We search 10 crystals with the Heusler structure that contain silver for an elastic constant C12 of 150 GPa, within 2 GPa. Each candidate is calculated in turn with PET-OMat-S in UPET 0.3.1.

The following table lists the volume per atom of the candidates. All values come from earlier calculations.

| candidate | volume per atom (Å³) |
|---|---|
| Ni2AgGe | 13.287 |
| Ni2AgSi | 12.592 |
| CoAg2Sb | 18.336 |
| Co2AgSn | 14.487 |
| Ni2AgSn | 14.707 |
| Ni2CuAg | 12.755 |
| NbCo2Ag | 13.833 |
| CoCuAg2 | 14.734 |
| AgPd2Ge | 15.971 |
| NiAg2Ru | 15.319 |

For crystals with the Heusler structure that contain silver, a larger volume per atom mostly goes with a lower elastic constant C12. The search uses this trend to pick candidates. NiAg2Ru is calculated first. It gives 144 GPa. This lies below the target. We therefore try CoCuAg2, whose volume per atom is smaller, at 14.734 Å³. Its result is 109 GPa. The result for CoCuAg2 moved away from the target. This goes against the rule of thumb. So the volume per atom is not all that counts. The search goes on. Since the result is too low, Ni2AgSi comes next. Its volume per atom of 12.592 Å³ is smaller. The calculation gives 168 GPa. The last two results define a straight line. It meets the target at a volume per atom of about 13.245 Å³. Ni2AgGe, at 13.287 Å³, is nearest among those left. It yields 145 GPa. A straight line through the last two results puts the target at a volume per atom of about 13.136 Å³. Of the crystals left, Ni2CuAg comes nearest, with 12.755 Å³. It gives 150 GPa. This is the crystal that was looked for. The search took five runs.